### Finding the pressure that gives SnPbAs2 (R3m) a chosen volume per atom

At which pressure does the volume per atom of SnPbAs2 (R3m) reach 30.513 Å³, within 0.300 Å³? Calculations with PBE+D3(BJ) in VASP 6.6.1 answer this. Calculations can be run only at the settings 0, 1, 2 and 4 GPa, so the answer has to be taken from among these values.

The search starts at 0 GPa, with a result of 33.752 Å³. Here the value is too high, and pressure lowers the volume per atom. This points to 2 GPa as the next setting, which yields 31.225 Å³.

That step was in the right direction but too small, and the next run is at 4 GPa. It yields 29.665 Å³. Since the results for 2 GPa and 4 GPa bracket 30.513 Å³ but neither is within the tolerance, no available setting meets the target. The closest result, 31.225 Å³, comes from 2 GPa. A linear estimate between the two puts the target at approximately 2.9 GPa.